**Determination of the strain along [110] under uniaxial stress at which SrC2 (I4/mmm) attains a target minimum direct gap**

The question addressed was at which strain along [110] under uniaxial stress the minimum direct gap of SrC2 (I4/mmm) attains 2.234 eV, within 0.001 eV. It was answered by PBEsol+D4 calculations performed with the unnamed plane-wave code. For this search, computations are limited to the settings -3, -1.5, 0, +1.5 and +3 %.

The first run, at 0 %, gave 2.231 eV.
The first value lies below the target. To establish which way to proceed, a second run was carried out at -1.5 %. The result was 2.148 eV.
The value moved away from the target with the last step. A run at +1.5 %, on the opposite side, gave 2.232 eV.
The direction of the last step was correct, but a larger change was required. At +3 %, 2.235 eV was obtained.
This lies within the tolerance, and the search is ended.
By interpolation between the runs, exactly 2.234 eV would be reached at about +2.50 %.